**On the pressure required for a chosen maximum zone-centre phonon frequency without LO shift in SiO2 (Pa-3)**

This search looks for the pressure at which the maximum zone-centre phonon frequency without LO shift of SiO2 (Pa-3) equals 812.8 cm⁻¹, with a tolerance of 0.9 cm⁻¹. The calculations are done with AM05 in VASP 6.6.1. Results can be obtained at 0, 1.5, 3 and 6 GPa, but not at intermediate settings.

Run one is made at 0 GPa and gives 808.1 cm⁻¹. A value too low at the extreme setting leaves settings on one side only. Of these, 3 GPa comes next. Its result is 816.9 cm⁻¹. A linear estimate from the last two results puts the target near 1.6 GPa. The closest setting available, 1.5 GPa, gives 812.5 cm⁻¹. This is within the tolerance, and the search ends.